An effective electron mass of 0.29 mₑ, to within 0.01 mₑ, is wanted from among 16 crystals that contain magnesium. The effective electron mass is worked out in SIESTA 5.4.2 with optB88-vdW, one crystal at a time. The band gap of every candidate is already known from earlier calculations. The values are these.

```
candidate            band gap (eV)
Mg3Si2GeP3N3 (P31m)           1.58
Mg2SiGeN4 (I-4)               3.28
Mg2Cd2TeS3 (P3m1)             0.34
MgZn2CdO4 (Pm)                0.91
Mg3HgGe2Se8 (C2)              0.85
K2MgI4 (I4/mmm)               2.31
Mg2CdO3 (Immm)                1.69
Mg2ZnO3 (I4/mmm)              2.48
MgZn5O6 (R3)                  1.34
MgCdTe2 (P3m1)                1.27
Mg2Zn3O5 (Imm2)               1.60
Mg2InAgSe4 (I-42m)            1.13
Mg6Se5S (R3)                  2.77
CaMgCd2Cl8 (P2/m)             3.74
Mg7Se3S4 (R3m)                2.77
Mg2Zn2SeS3 (Amm2)             2.16
```

Earlier results for crystals that contain magnesium show that those with a larger band gap mostly have a larger effective electron mass. This guides the choice here, though the rule is drawn from crystals that contain magnesium only.

First candidate: Mg2Zn3O5. It gives 0.25 mₑ. Below the target, so the search moves to a larger band gap. Mg2CdO3, with 1.69 eV, gives 0.25 mₑ. The result falls short. Choosing a larger band gap leads to Mg2Zn2SeS3 (2.16 eV), which gives 0.19 mₑ. For Mg2Zn2SeS3, the result moved away from the target rather than towards it. Band gap is therefore not the whole story. The search continues. Since the value is too low, Mg6Se5S is chosen for its larger band gap of 2.77 eV. Its result is 0.20 mₑ. Too low. The next candidate should have a larger band gap, so Mg2SiGeN4 (3.28 eV) is tried. It gives 0.29 mₑ. This crystal is the one sought. The search is complete after five runs.